We look for the pressure at which TiSi2 (Fddd) has a density of 4.06 g/cm³ (to within 0.01 g/cm³), using SevenNet-l3i5 in SevenNet. Runs can be performed at 0, 3, 6 and 9 GPa, but not at any intermediate setting.

At 3 GPa, the first result is 4.14 g/cm³. Given that pressure raises the density, we step from a result that is too high to 0 GPa. There we find 4.06 g/cm³. This lies within the tolerance, which completes the search.